The aim is to find, among 10 crystals with the antifluorite structure, a crystal whose minimum optical phonon frequency is 153.26 cm⁻¹ to within 6.00 cm⁻¹. The minimum optical phonon frequency was computed with PBE in VASP, one candidate at a time. Below, the candidates are listed together with their volume per atom from earlier calculations.

| candidate | volume per atom (Å³) |
|---|---|
| Na2Te | 32.7 |
| Co2Si | 12.2 |
| Mg2Sn | 26.3 |
| Ti2Co | 16.2 |
| Cu2Te | 19.6 |
| Rb2S | 40.1 |
| Al2Sn | 25.1 |
| Li2Te | 23.0 |
| Li2Se | 18.0 |
| Mg2Pb | 27.6 |

For crystals with the antifluorite structure, earlier results indicate that the minimum optical phonon frequency is mostly lower where the volume per atom is larger. The choice of candidates follows this trend.

Starting with Ti2Co, we obtain a minimum optical phonon frequency of 235.35 cm⁻¹.

Since the result is too high, we moved to a larger volume per atom and calculated Mg2Sn (26.3 Å³), obtaining 183.75 cm⁻¹.

A straight line through the last two results puts the target at a volume per atom of about 32.3 Å³. Of the candidates left, Na2Te comes nearest (32.7 Å³), and it gives 133.49 cm⁻¹.

Fitting a straight line to the last two results gives a volume per atom of about 30.2 Å³ for the target. The next candidate is Mg2Pb (27.6 Å³), the nearest one remaining, which gives 164.63 cm⁻¹.

After four runs, the search was stopped without a match. Read together with the selection rule, the computed values point to a volume per atom between 27.6 Å³ and 32.7 Å³, but none of the remaining candidates lies in that range. Of all results, that of Mg2Pb came closest, at 164.63 cm⁻¹.